Calculations (PBE, GPAW) are used to find at which pressure the minimum direct gap of MgGeO3 (R-3) equals 4.21 eV, to within 0.01 eV. Prior to these calculations, all structures had been relaxed with PBEsol. Runs are possible only at the following settings: 0, 1.5, 3 and 6 GPa.

At 0 GPa, 4.13 eV is obtained.

Since the first run, at the outermost setting, came out too low, the search is confined to the settings on one side of it. The next run, at 1.5 GPa, gave 4.21 eV. The result lies within the tolerance of the target, so the search was ended after two runs.